Setting the volume per atom of TaSi3C4 (P3m1) by varying the strain along [11-20] under uniaxial stress

At which strain along [11-20] under uniaxial stress does the volume per atom of TaSi3C4 (P3m1) reach 11.23 Å³, within 0.01 Å³? Runs with PBEsol in GPAW answer this. Only the settings -0.8, 0, +0.8 and +1.6 % are available for calculation, and no values in between can be run.

Starting at -0.8 %, the result is 11.20 Å³. It is known that stretching a crystal usually gives it more volume. Because the current value is too low, the next run used 0 % and obtained 11.25 Å³. Between the adjacent settings -0.8 % and 0 % the result crosses 11.23 Å³, but neither lands within the tolerance, so no available setting fits. The nearest result is 11.25 Å³, from 0 %. A straight line through both results meets the target at roughly -0.32 %.